## A search over biaxial strain in its plane for a target minimum direct gap of SiP (single layer)

We determine the biaxial strain in its plane for which the minimum direct gap of SiP (single layer) equals 2.631 eV within 0.020 eV, and we do so by running HSE06@PBE calculations in GPAW. We first relax all structures with r2SCAN and then carry out the calculations on them. Our runs are limited to the settings -2, -1, 0, +1 and +2 %.

We begin with a run at −1 %, which gives 2.679 eV. Because the result is too high and one run gives no direction, we add a run at 0 %, which yields 2.619 eV. Since the value is within the tolerance, the search ends.